Target effective electron mass of LuYO3 (P3m1): scan over biaxial strain in the (0001) plane

We searched for the biaxial strain in the (0001) plane that brought the effective electron mass of LuYO3 (P3m1) to 0.48 mₑ, within 0.01 mₑ, using PBE calculations in VASP. The available settings were -3, -1.5, 0, +1.5 and +3 %, and no runs were made at other values.

Starting at 0 %, the calculation returned 0.45 mₑ.
The value was below the target. Since a single run gave no direction, we tried −1.5 % next, which gave 0.48 mₑ.
The value fell within the tolerance around the target of 0.48 mₑ, which ended the search.